The question addressed here is which of 15 crystals of space group P3m1 reaches a density of 6.30 g/cm³, allowing a deviation of 0.20 g/cm³. Candidates were calculated singly with rev-vdW-DF2 in VASP. The known mean atomic masses of the candidates are as follows.

```
candidate    mean atomic mass (u)
W2Te3S                      130.4
Ga2In2SbN3                   66.6
InGe2SbO5                    51.3
Zr3Se2S4                     62.2
CrSeS                        54.3
Re2TeSe2S                   115.0
TiTeSe                       84.8
PtMoSe4                     101.2
Zr2Si3Sn2C3                  54.0
PtSn2SeS5                    74.6
MnIn2GeTe5                  110.6
ScGe2SbTe5                  105.6
TaW3Se3S5                    94.1
ZrWSe4                       98.5
Al4In2PN5                    36.5
```

Earlier results for crystals of space group P3m1 show that those with a higher mean atomic mass mostly have a higher density. This tendency guides the choice of the next candidate. The first candidate is InGe2SbO5, whose density comes out as 5.37 g/cm³. The value lies below the target. Ga2In2SbN3, whose mean atomic mass is higher at 66.6 u, is therefore calculated next and gives 6.40 g/cm³. Since the value is within the tolerance, this crystal is identified as the one sought, and no further candidates need to be examined.